**Search over the pressure for a desired elastic constant C11 of Al (fcc)**

We want to find the pressure at which Al (fcc) has an elastic constant C11 of 143.4 GPa, allowing a tolerance of 4.0 GPa. The calculations use PBEsol in Quantum ESPRESSO. Only the settings 0, 3, 6 and 12 GPa were available for the runs.

At 12 GPa, the starting point, the result is 195.0 GPa. The starting setting was at one end of the range, and the value it produced is too high. This leaves only settings on one side to try. We therefore continue with 6 GPa, which yields 159.8 GPa.

A straight line through the last two runs reaches the target at about 3.2 GPa. The nearest available setting is 3 GPa, which gives 141.1 GPa. This is within the tolerance, so 3 GPa is the answer, with a value of 141.1 GPa.